**Biaxial strain in the (001) plane needed for a chosen strain normal to the plane in RbGaO2 (Fd-3m)**

This entry tracks a search for the biaxial strain in the (001) plane that brings the strain normal to the plane of RbGaO2 (Fd-3m) to −1.435 %, within 0.300 %, using PET-OMat-S calculations in UPET. Calculations are available only at the following settings: -2, -1, +1 and +2 %.

The first run, at −1 %, gives 1.598 %.

The value so far is too high. Since a crystal that is stretched in a plane usually gets thinner across it, the next setting to try is +1 %, which gives −1.544 %.

This is within the tolerance of the target, so the search stops here after two runs.

An interpolation between the runs puts the point where the value equals −1.435 % at about +0.93 %.